## Crystals of three elements screened for a target volume per atom

Calculations with PBEsol in the unnamed code are used to identify which of 11 crystals of three elements has a volume per atom of 10.2 Å³, to within 0.3 Å³. They are done one candidate at a time. The mean atomic mass is already known for each candidate and is listed below.

```
candidate  structure  mean atomic mass (u)
NiAg2Sn           Pm                  98.3
Ca3VO4         Pm-3m                  29.4
NbSbO4        P2_1/c                  46.4
WMoN2          P-6m2                  77.0
TeSO6            R-3                  32.0
Ti3VO8          Cmmm                  26.9
Ga3In2As5      I-4m2                  81.3
Mg2Pd3O8      P6_3mc                  38.1
PdPt3Si4         P-1                 100.5
HfTa3O8         Pmmm                  70.8
CaNiO2          Cmcm                  32.7
```

In earlier results for crystals of three elements, the mean atomic mass and the volume per atom mostly rise together: a higher mean atomic mass goes with a larger volume per atom. This is used to select the next candidate.

We begin with Ga3In2As5, which gives 24.8 Å³. The value is above the target, which points to a lower mean atomic mass. Accordingly, Ti3VO8 (mean atomic mass 26.9 u) is calculated and gives 10.2 Å³. This agrees with the target of 10.2 Å³ within the tolerance, which identifies the crystal sought after two runs.